We search for the biaxial strain in the (001) plane that brings the volume per atom of Ti3NbSi2Ge2 (Pmm2) to 15.27 Å³, within 0.02 Å³, using PBEsol calculations in VASP. Results can be obtained for -0.8, 0, +0.8 and +1.6 %, but not for intermediate or other settings.

The first run, at +1.6 %, gives 15.70 Å³. As the value is too high and stretching a crystal usually gives it more volume, the next run uses +0.8 %. The result is 15.54 Å³. A straight line through the last two runs reaches the target at about −0.55 %. The nearest available setting, −0.8 %, gives 15.27 Å³. With the target of 15.27 Å³ met within tolerance, no further run is needed. The search took three runs.